The lattice parameter c of Sc2GaIn2N5 (R3m) depends on the pressure. Target: 38.5862 Å, tolerance 0.0600 Å. Each run is a PET-OMat-S calculation in UPET 0.3.1. The calculations cover 0, 5, 10 and 20 GPa. No other settings are available.

Start at 0 GPa. Result: 39.0016 Å.

The last result was too high. The next step follows because pressure usually shortens the lattice parameters. It is 5 GPa, which gives 38.6188 Å.

The target was 38.5862 Å. This result is within the tolerance, so the search stops.